# A search of crystals that contain tungsten for a given formation energy

Which of 11 crystals that contain tungsten reaches a formation energy of −1.02 eV/atom, within 0.07 eV/atom? Candidates are calculated one after another with r2SCAN+D3(BJ)-ATM in the unnamed code.

The mean nearest-neighbour distance of each candidate is known from earlier calculations and is listed below.

| candidate | mean nearest-neighbour distance (Å) |
|---|---|
| VWS4 (C2/m) | 2.36 |
| WSeS (Pm) | 2.45 |
| WSi3O8 (Immm) | 1.79 |
| ReW3Se3S5 (P3m1) | 2.44 |
| WMoSe2S2 (P-6m2) | 2.47 |
| WMoO4 (P-6m2) | 2.03 |
| RuWN2 (P3m1) | 2.07 |
| WMoS4 (P-6m2) | 2.40 |
| W2MoSi6 (C222) | 2.55 |
| Ir3W (P6_3/mmc) | 2.71 |
| WMoSe4 (P-6m2) | 2.53 |

Earlier results for crystals that contain tungsten mostly pair a larger mean nearest-neighbour distance with a higher formation energy. The next candidate is chosen on that basis.

First run: WSeS, giving −0.80 eV/atom. To bring the value down, VWS4 (mean nearest-neighbour distance 2.36 Å, so smaller) is tried: −1.03 eV/atom. That meets the target within the tolerance. This crystal is the one sought, and the search ends here.